Screening tin-doped crystals by substitution energy

Our goal is a substitution energy of 1.16 eV, within 0.20 eV, among 11 tin-doped crystals. We compute the substitution energy of one candidate after another with PET-MAD-S 1.6 in UPET. Earlier calculations give the distance to the site's neighbours of each candidate:

```
candidate	crystal structure	defect	mean distance to neighbours (Å)
Cu3SbS4	I-42m	Sn-doped, cell of 32 atoms	2.4322
GaInTe2	R-3m	Sn-doped, cell of 28 atoms	3.1043
Y2ScInN4	I-4m2	Sn-doped, cell of 32 atoms	2.3125
Sc3In2N5	C2/m	Sn-doped, cell of 30 atoms	2.2314
Al2Ga4PN5	P3m1	Sn-doped, cell of 48 atoms	2.0701
YSc2InN4	I4/mmm	Sn-doped, cell of 32 atoms	2.3049
Al2GaInSb4	Amm2	Sn-doped, cell of 32 atoms	2.8518
HfNi2Si2	I4/mmm	Sn-doped, cell of 25 atoms	2.4506
CaCuSb	P6_3/mmc	Sn-doped, cell of 24 atoms	2.5569
TiTaAl4	Imma	Sn-doped, cell of 24 atoms	2.8633
Au5Sb	R32	Sn-doped, cell of 24 atoms	2.9710
```

Earlier results on tin-doped crystals point to a trend: where the distance to the site's neighbours is larger, the substitution energy is mostly lower. This trend guides the choice. We start with Sn-doped Al2GaInSb4, whose substitution energy comes out at 0.51 eV. The result falls short, so we pick Sn-doped CaCuSb, whose distance to the site's neighbours is smaller at 2.5569 Å. We obtain 1.17 eV. This is the crystal we are looking for, so the search stops here.